The task: find the share of Mg replaced by Cd that gives MgCN2 (R-3m) a band gap of 2.4 eV, within 0.1 eV. We calculate with LDA in GPAW 26.7.0. The geometries are those relaxed with PBEsol, not with the method used for the values. The runs exist for 0, 33.3, 66.7 and 100 %, and for no other settings.

Run one uses 33.3 % and yields 2.7 eV. This is above the target. We do not yet know the direction, so a second run at 100 % follows. It yields 2.1 eV.

Fit a straight line to the last two points. It predicts the target at about 67 %. At 66.7 %, the nearest setting, we obtain 2.4 eV. We are within the tolerance now, and the search stops after three runs.